**Screening crystals that contain cobalt for a given transverse speed of sound**

Which of the 10 crystals that contain cobalt has a transverse speed of sound within 0.1 km/s of 2.1 km/s? I calculated the candidates in turn with PET-OMat-S, using UPET. The table below gives the volume per atom of the candidates, taken from earlier calculations.

| candidate | volume per atom (Å³) |
|---|---|
| LuInCo2 (Pmma) | 17.25 |
| CoNiTe2 (R-3m) | 18.48 |
| Nb3Co (Pm-3n) | 16.50 |
| CoNi6PdSi4Ge4 (Cm) | 13.20 |
| FeCo2Ni (P3m1) | 11.00 |
| Fe2Co3Pt (P-3m1) | 12.15 |
| FeCoSiGe (P2_1) | 11.73 |
| Co5Ru3 (P-6m2) | 12.23 |
| CoNi2Cu4Ir (Pc) | 11.86 |
| CoPtSiGe (Pmm2) | 13.90 |

For crystals that contain cobalt, previous results indicate that the volume per atom and the transverse speed of sound tend to move in opposite directions: where the volume per atom is larger, the transverse speed of sound is mostly lower. This informs the order of candidates. For the first candidate, FeCo2Ni, the transverse speed of sound comes out as 2.8 km/s. That is too high, so the next candidate should have a larger volume per atom: CoPtSiGe, at 13.90 Å³. It gave 2.3 km/s. Since the result is above the target, I chose a crystal with a larger volume per atom, namely Nb3Co (16.50 Å³), which gave 3.1 km/s. The result for Nb3Co moved away from the target, against the rule of thumb, so the volume per atom is evidently not all that counts. Since the result is above the target, I chose a crystal with a larger volume per atom, namely CoNiTe2 (18.48 Å³), which gave 1.5 km/s. A linear estimate from the last two results points to a volume per atom near 17.74 Å³. The closest remaining candidate is LuInCo2, at 17.25 Å³, which gives 2.1 km/s. This crystal is therefore the one that was sought.